We seek, among 8 crystals that contain iron, a crystal with a net spin moment per atom of 1.441 μB to within 0.030 μB. Each candidate is calculated in turn with SCAN, using GPAW 26.7.0.

As a starting point, the following table lists the mean nearest-neighbour distance for each candidate, as known from earlier calculations.

| candidate | mean nearest-neighbour distance (Å) |
|---|---|
| FeNi (CsCl type) | 2.456 |
| FeCo (CsCl type) | 2.457 |
| FePt (CsCl type) | 2.623 |
| Fe6SiGeSn (P-6) | 2.392 |
| Fe6SiGe2 (P-62m) | 2.364 |
| FePd (CsCl type) | 2.625 |
| FeRh (CsCl type) | 2.589 |
| Fe6SiSn2 (P-62m) | 2.400 |

In earlier results for crystals that contain iron, the mean nearest-neighbour distance and the net spin moment per atom have mostly risen together, so that a larger mean nearest-neighbour distance points to a larger net spin moment per atom. This serves as a guide for the search.

For the first candidate, FePt, the net spin moment per atom is found to be 1.802 μB. Since the result exceeds the target, we turn to a smaller mean nearest-neighbour distance and take FeCo, with 2.457 Å, which gives 2.419 μB. That FeCo moves the result away from the target runs against the rule of thumb and indicates that more than the mean nearest-neighbour distance is involved. The search continues from here. Being too high, this points towards a smaller mean nearest-neighbour distance. The candidate Fe6SiGeSn, with a mean nearest-neighbour distance of 2.392 Å, gives 1.464 μB. This is the crystal that was sought, and the search ends here.